## A search over share of Se replaced by S for a target lattice parameter a in InSb3Te3Se3 (single layer)

We want to find the share of Se replaced by S at which InSb3Te3Se3 (single layer) has a lattice parameter a of 4.129 Å, to within 0.003 Å. The calculations are done with PBE in VASP 6.6.1. Each run must use one of the settings 0, 33.3, 66.7 and 100 %. Other settings are not available.

We start at 0 % and obtain 4.195 Å. Because the opening run was made at an extreme setting and already gave a value that is too high, the search can only move in one direction. We continue with 33.3 %, which yields 4.163 Å. The last two runs, joined by a straight line, point to roughly 69 %. At 66.7 %, the nearest setting available, the result is 4.157 Å. Since the last step moved toward the target but fell short, we continue in the same direction to 100 %, which yields 4.128 Å. The result is within the tolerance, which completes the search. In total we made four runs.